Which of 12 crystals that contain nitrogen has a band gap of 0.5 eV, within 0.1 eV? The band gap is calculated one candidate at a time with LDA in CP2K. Relaxation of the structures was done earlier with HSE06, not with the method used here.

The mean atomic mass of each candidate is already known. It is listed below.

```
candidate	structure	mean atomic mass (u)
Sc6AsN5	P31m	35
HC2N3	Cmc2_1	11
CdCN2	R-3m	38
ZnAlNO	Pca2_1	31
HgCN2	R-3m	60
ZnCN2	R-3m	26
Cu2SeC2SN2	Pm	36
MgZn3C4N8	R-3m	24
CdHgC2N4	P-3m1	49
Y3Sc2AlN6	C2/m	39
Cu4Se3C4SN4	R3m	39
Zn2GaNO2	Cmc2_1	41
```

The choice is guided by earlier results for crystals that contain nitrogen. In these, the band gap is mostly smaller where the mean atomic mass is higher. We start with CdCN2, which gives 2.2 eV. This is too high. A crystal with a higher mean atomic mass is next: CdHgC2N4, with 49 u. It gives 0.9 eV. To bring the value down, a crystal with a higher mean atomic mass is chosen. This is HgCN2 (60 u), which gives 0.6 eV. This meets the target of 0.5 eV. The search ends here.